### Finding the biaxial strain in the (0001) plane that gives LuYN2 (P-3m1) the wanted mean nearest-neighbour distance

Task: find the biaxial strain in the (0001) plane at which the mean nearest-neighbour distance of LuYN2 (P-3m1) reaches 2.4231 Å, within 0.0020 Å. Each trial is a WC calculation in SIESTA. Runs can only be set up at the following settings: -1.2, 0, +1.2 and +2.4 %.

At 0 %, the first run gives 2.3915 Å. So far the result is too low, and it is known that stretching a crystal usually moves its atoms apart. The search therefore continues with +1.2 % and obtains 2.4065 Å. From a linear estimate based on the last two runs, the target lies near +2.5 %. The closest setting we can use is +2.4 %, giving 2.4219 Å. This result lies within the tolerance, and the search ends here.